The question is at which pressure the band gap of ZnAg2SnS4 (I-4) reaches 0.96 eV, within 0.01 eV. Calculations with r2SCAN in the unnamed plane-wave code answer it. Each run must use one of the settings 0, 2, 4 and 8 GPa.

A first calculation at 4 GPa yields 1.04 eV. This is too high. One run does not show which way to go. A second run at 0 GPa gives 0.96 eV. This is close enough to the target. No further runs are needed.